# Finding the share of Te replaced by Se that gives Te (P3_121) a chosen band gap

Our task is to find the share of Te replaced by Se at which Te (P3_121) has a band gap of 1.010 eV, within 0.040 eV. Calculations with PBE+D3, run in VASP, will answer it. We did not relax the structures with the same method: that step had already been done with PBE. The choice is restricted to 0, 33.3, 66.7, 83.3 and 100 %, since these are the only settings at which a run can be made.

Our first calculation is made at 83.3 %. It gives 0.780 eV. This is too low, and a single run does not tell us which way to go. A second run at 66.7 % gives 0.602 eV. The last step went the wrong way, so we turn to 100 %, on the other side. This gives 1.026 eV. The search is finished, since this value is close enough to 1.010 eV. It took three runs. Between the runs, interpolation gives about 98.9 % as the setting for exactly 1.010 eV.